Tuning the density of Rb2S (antifluorite) by pressure

The question is which pressure brings the density of Rb2S (antifluorite) to 3.74 g/cm³, within 0.04 g/cm³. Each run uses r2SCAN in VASP. Runs can be made at 0, 2, 4, 6 and 8 GPa and at no other settings.

A first calculation at 0 GPa yields 2.87 g/cm³.

So far the result is too low, and pressure raises the density. The search therefore moves to 4 GPa: 3.37 g/cm³.

The step helped but fell short. A run further on, at 6 GPa, yields 3.55 g/cm³.

On a straight line through the last two points, the target lies at about 8.1 GPa. A run at the nearest setting, 8 GPa, gives 3.71 g/cm³.

This is within tolerance of the target, 3.74 g/cm³, and the search ends after four runs.